Calculations with PET-OMat-S, performed in UPET 0.3.1, are used to locate the biaxial strain in the (10-10) plane at which ZrN (NiAs type) has a minimum optical phonon frequency of 155 cm⁻¹, within 2 cm⁻¹. Calculations are available only at the following settings: 0, +0.75, +1.5 and +2.25 %.

The search begins at 0 %, where the result is 166 cm⁻¹. With the extreme setting of the first run giving too high a result, every remaining candidate lay on a single side of it. Of these, +1.5 % was tried next, and the calculation returned 152 cm⁻¹. The target lies between the results at 0 % and +1.5 %, so the next run is at +0.75 %, between the two. It gives 160 cm⁻¹. Between the neighbouring settings +0.75 % and +1.5 %, the results straddle 155 cm⁻¹, and neither is close enough to count as a success. Of the two, +1.5 % comes nearer, giving 152 cm⁻¹. A linear estimate places the target at roughly +1.22 %.